Task: find the strain along [100] under uniaxial stress that brings the mean nearest-neighbour distance of Ga2In3Sb5 (Cm) to 2.6930 Å (tolerance 0.0010 Å). Method: PET-MAD-S 1.6+D3(BJ), program: UPET. Only the following settings are available for calculation: -2.4, -1.2, 0, +1.2 and +2.4 %.

At 0 %, the first run yields 2.7103 Å. The current result is too high. It is known that stretching a crystal usually moves its atoms apart. The search therefore moves to -1.2 %, which yields 2.7030 Å. The linear estimate from the last two runs is about -2.8 %. The next run is at the nearest setting, -2.4 %, and gives 2.6933 Å. This meets the target 2.6930 Å within the tolerance. The search ends, having taken three runs.